### The density of Ti2InN (P6_3/mmc) as a function of strain along [0001] under uniaxial stress

Target: a density of 6.753 g/cm³ for Ti2InN (P6_3/mmc), within 0.004 g/cm³. Setting: strain along [0001] under uniaxial stress. Method: LDA in the unnamed code. Calculations are available only at -1.5, 0, +1.5 and +3 %.

Run one uses 0 % and gives 6.837 g/cm³. The value so far is too high. Since stretching a crystal usually lowers its density, the next run uses +3 %. It gives 6.754 g/cm³. The target is reached within the tolerance. In total, two runs were made.